This section determines the biaxial strain in the (10-10) plane for which the band gap of C (P6_3/mmc) is 3.16 eV within 0.03 eV. All runs use PBE in VASP 6.6.1. Runs are available at -4.5, -3, -1.5 and 0 % and at no intermediate or further settings.

The run at 0 % is the first and gives 3.35 eV.

The first run used a setting at one end of the available range, and the result was too high. Only settings on one side are therefore left, and -1.5 % was run next. It gave 3.18 eV.

The result is within the tolerance, which ends the search. In total, two runs were needed.